We want to find the pressure that brings the density of WTeO6 (P4/mmm) to 6.44 g/cm³, with a tolerance of 0.03 g/cm³, using PBEsol calculations in the unnamed code. In this exercise the calculations can be carried out only at the settings 0, 5, 10 and 15 GPa, so the answer must be chosen from among these values.

We begin at 15 GPa and obtain 6.61 g/cm³.
So far the value is too high. Since pressure raises the density, the next setting should lie on the side that corrects this, and we therefore try 10 GPa, which gives 6.49 g/cm³.
We are closer but not yet there, so we continue in the same direction to 0 GPa, where we find 6.21 g/cm³.
The results at 0 GPa and 10 GPa bracket the target, so we choose 5 GPa between them. This gives 6.36 g/cm³.
The target of 6.44 g/cm³ falls between the results for 5 GPa and 10 GPa, two neighbouring settings, and neither of these results lies within the tolerance. The nearer is 10 GPa, at 6.49 g/cm³. If the result changed linearly between the two settings, the target would be reached at about 8.1 GPa.